Candidates: 13 crystals of three elements. Target band gap: 3.848 eV, within 0.200 eV. Method: PBE0@PBE in GPAW 26.7.0, one candidate at a time. The geometries are PBEsol-relaxed.

Below, each candidate appears with its known mean atomic mass.

| candidate | mean atomic mass (u) |
|---|---|
| LiGaS2 (I-42d) | 35.20 |
| LaTaO4 (P-4m2) | 63.98 |
| Rb3KCl4 (Pm-3m) | 54.66 |
| Li8GeO6 (R-3) | 14.94 |
| SnSiO4 (P6_3mc) | 35.13 |
| Be4TeO7 (F-43m) | 22.97 |
| Mg3ZnO4 (C2/m) | 25.29 |
| K2SiF6 (Fm-3m) | 24.47 |
| Zr3HfSe8 (Amm2) | 90.33 |
| Y2TeSe2 (I-4m2) | 92.67 |
| GaInO3 (P6_3/mmc) | 46.51 |
| Rb2HgO2 (I4/mmm) | 80.70 |
| Al2GaSb3 (P3m1) | 81.49 |

The choice is guided by earlier results for crystals of three elements. There, a higher mean atomic mass usually means a smaller band gap.

The first candidate is Li8GeO6. Its band gap comes out at 6.707 eV.

Too high. GaInO3, with a higher mean atomic mass of 46.51 u, comes next. It yields 3.864 eV.

This crystal fits the requirement. No further candidates are needed.